The question here is which of 10 crystals of three elements has a mean nearest-neighbour distance of 2.35 Å, within 0.03 Å. I calculated the mean nearest-neighbour distance for one candidate at a time with r2SCAN+D4 in the unnamed plane-wave code.

For all candidates the mean atomic mass is known beforehand, as shown here.

```
candidate  structure  mean atomic mass (u)
Bi2TeO2       I4/mmm                 115.5
MgZnO2        P4/mmm                  30.4
MgAl2O4         Imma                  20.3
Ga2TeSe        P-6m2                  86.5
CaMg2N2        P-3m1                  23.3
RbPF6            R-3                  28.8
SrZnO2          Pnma                  46.2
Zn3CdS4         P3m1                  54.6
Ga4AsP3         Amm2                  55.8
SrMg2O3         Immm                  30.7
```

For crystals of three elements, earlier results indicate that the mean nearest-neighbour distance is mostly larger where the mean atomic mass is higher. I chose the candidates accordingly. A first calculation for SrZnO2 gave 2.11 Å. With the result too low, a higher mean atomic mass was called for, and Ga2TeSe (86.5 u) came next, giving 2.50 Å. This is too high, so I turned to a crystal with a lower mean atomic mass: Ga4AsP3, whose mean atomic mass is 55.8 u. It gave 2.36 Å. Its value matches the target of 2.35 Å within the tolerance, so this is the crystal I was looking for.